# On the biaxial strain in the (001) plane required for a given minimum direct gap of AlCu2BS4 (I-4)

Calculations with optB86b-vdW, performed in VASP 6.6.1, are used to determine the biaxial strain in the (001) plane at which AlCu2BS4 (I-4) attains a minimum direct gap of 1.892 eV, to within 0.007 eV. Prior to these calculations, all structures were relaxed with HSE06. The set of settings at which calculations were possible is limited to -0.8, 0, +0.8 and +1.6 %.

A first run is made at +1.6 %, giving 1.854 eV. A value that is too low at an extreme setting leaves only one direction open. Accordingly, +0.8 % was examined next, and it gave 1.895 eV.

Since this agrees with the target of 1.892 eV to within the tolerance, the search concludes after two runs. Interpolating between the calculated points, a value of exactly 1.892 eV would correspond to roughly +0.859 %.